The question considered here is which strain along [11-20] under uniaxial stress brings the density of PdTe2 (CdI2 type) to 7.979 g/cm³, to within 0.004 g/cm³. It is answered by calculations in VASP 6.6.1 with PBE. Runs were possible at -4.5, -3, -1.5 and 0 % only, and the discussion below is confined to these settings.

Beginning at 0 %, the first run returns 7.917 g/cm³. At -3 %, the calculation gives 7.976 g/cm³. This setting was selected because the preceding value was too low and because stretching a crystal usually lowers its density. As this value is within the tolerance of the target, the search is concluded, having required two runs in total.